The question is which of 9 crystals of three elements reaches an effective hole mass of 3.519 mₑ to within 0.050 mₑ. Candidates are calculated one after another with PBE+D3 in VASP. Before these calculations, all structures were relaxed with PBEsol.

For each candidate, the minimum direct gap is already available from previous calculations, as follows.

```json
[
  {"candidate": "Al4GaAs5", "structure": "I-4", "minimum direct gap (eV)": 1.6},
  {"candidate": "CsPbI3", "structure": "I4/mcm", "minimum direct gap (eV)": 1.4},
  {"candidate": "BaCaF4", "structure": "R-3m", "minimum direct gap (eV)": 6.8},
  {"candidate": "Zn2SeS", "structure": "R3m", "minimum direct gap (eV)": 1.6},
  {"candidate": "Ge3SnO8", "structure": "Cmmm", "minimum direct gap (eV)": 1.2},
  {"candidate": "Al3As2P", "structure": "I-4m2", "minimum direct gap (eV)": 1.8},
  {"candidate": "AlInS3", "structure": "R3c", "minimum direct gap (eV)": 1.8},
  {"candidate": "LaAlO3", "structure": "Imma", "minimum direct gap (eV)": 3.9},
  {"candidate": "AlGa5N6", "structure": "P3m1", "minimum direct gap (eV)": 2.2}
]
```

Within crystals of three elements, the minimum direct gap and the effective hole mass have so far tended to rise together, those with a larger minimum direct gap mostly having a larger effective hole mass. This informs the selection.

First to be calculated is Al4GaAs5, with 0.209 mₑ. Since the value lies below the target, BaCaF4 is chosen for its larger minimum direct gap of 6.8 eV. Its result is 3.528 mₑ. The crystal sought has thus been found, and the search is complete.